Using LDA in SIESTA, we vary the biaxial strain in the (0001) plane for Pb4Te2SeS (R3m) until its density comes to 8.28 g/cm³, within 0.01 g/cm³. The set of possible settings is limited to 0, +1, +2 and +3 %.

Starting at 0 %, we get 8.35 g/cm³.

Our value is too high. It is known that stretching a crystal usually lowers its density. Following that, we try +2 % and obtain 8.22 g/cm³.

A linear estimate from the last two runs puts the target near +1.1 %. We run at +1 %, the closest setting available, and get 8.28 g/cm³.

This is within the tolerance, so the search ends here.

Here is the full list of runs, kept in the order in which they were made.

\begin{tabular}{lr}
\hline
strain (\%) & density (g/cm³) \\
\hline
0 & 8.35 \\
2 & 8.22 \\
1 & 8.28 \\
\hline
\end{tabular}